Search over 10 crystals that contain mercury. Target formation energy: -0.3594 eV/atom within 0.0200 eV/atom. Each candidate is a separate PBEsol calculation in Quantum ESPRESSO.

Known mean nearest-neighbour distances from earlier calculations, listed by candidate:

| candidate | mean nearest-neighbour distance (Å) |
|---|---|
| CdHg3As8 (C222) | 2.537 |
| Zn3HgTe4 (R3m) | 2.649 |
| Ga2HgTe4 (I-4) | 2.662 |
| MgHgTeSe (Pmm2) | 2.658 |
| Hg4Sb (R-3m) | 3.030 |
| Ga2HgSe4 (I-4) | 2.455 |
| MgHg3Se2S2 (R3m) | 2.563 |
| ZnHgSe2 (P6_3mc) | 2.499 |
| La2HgGeO6 (P4/mmm) | 2.122 |
| HgPdPb2O4 (P4/mmm) | 2.144 |

Earlier results for crystals that contain mercury show a trend. Those with a larger mean nearest-neighbour distance mostly have a higher formation energy. This guides the choice of the next candidate.

The first candidate is CdHg3As8. Its formation energy comes out as 0.0426 eV/atom. The result is above the target. Ga2HgSe4 has a smaller mean nearest-neighbour distance (2.455 Å) and is tried next. It gives -0.4895 eV/atom. By a straight line through the last two points, the target lies at a mean nearest-neighbour distance of about 2.475 Å. The next pick is ZnHgSe2 (2.499 Å), which gives -0.3933 eV/atom. Search closed with no hit. Lower bound on mean nearest-neighbour distance: 2.499 Å. Upper bound: 2.537 Å. Both come from the results so far and the rule behind the search. The untried candidates all lie outside these bounds. Nearest result: ZnHgSe2, -0.3933 eV/atom.